Among 12 crystals of space group R3m, one is sought with a band gap of 0.42 eV, within 0.08 eV. Since each band gap must be calculated with PBE in VASP 6.6.1, the candidates are taken one by one. The geometries entering these calculations come from an earlier relaxation with PBEsol. For all candidates, the mean atomic mass is known in advance:

| candidate | mean atomic mass (u) |
|---|---|
| Zn2Cd3Se2S3 | 72 |
| SiGeSn2 | 85 |
| Zn5Te2Se2S | 77 |
| RuSnAs2 | 92 |
| Si3CO8 | 19 |
| CaInSb | 92 |
| VCoNiSi3 | 42 |
| Mg3CdSiSnO8 | 33 |
| Sc2GaIn2N5 | 46 |
| AsP | 53 |
| TiSiC2 | 25 |
| InBSbAs | 81 |

For crystals of space group R3m, earlier results indicate that a higher mean atomic mass mostly goes with a smaller band gap, and the choice of candidates is guided by this.

1. Starting with Zn2Cd3Se2S3, the band gap is found to be 1.18 eV.
2. The result exceeds the target. The next candidate therefore has a higher mean atomic mass: SiGeSn2 (85 u), which gives 0.00 eV.
3. From the last two results, a linear estimate places the target near a mean atomic mass of 80 u. InBSbAs, with 81 u, is the nearest candidate left and gives 0.00 eV.
4. The result falls short of the target. The next candidate therefore has a lower mean atomic mass: Zn5Te2Se2S (77 u), which gives 0.45 eV.

Since this is within the tolerance, this crystal is the one that was looked for.